For RbCl (rock salt), we look for the share of Rb replaced by Ag at which the volume per atom comes to 29.3 Å³, allowing 0.8 Å³ either way. We use PBEsol in Quantum ESPRESSO for each calculation. One practical point before we go on: calculations can be done only at 0, 25, 50, 75 and 100 %.

Our first run is at 100 %. It gives 20.2 Å³.

Here is what we know so far: the first run used the end of the range, and its value is too low. The remaining settings all lie on one side of it. Trying 50 % next, we get 27.1 Å³.

Following a straight line through the last two runs, the target should be at about 34 %. So we try 25 %, the nearest available setting, and get 31.0 Å³.

Neither 25 % nor 50 % gets within the tolerance, even though the target of 29.3 Å³ lies between their results and no setting lies between them. We take 25 % as the closest, with 31.0 Å³. For a rough idea, a straight line between the two results meets the target at about 36 %.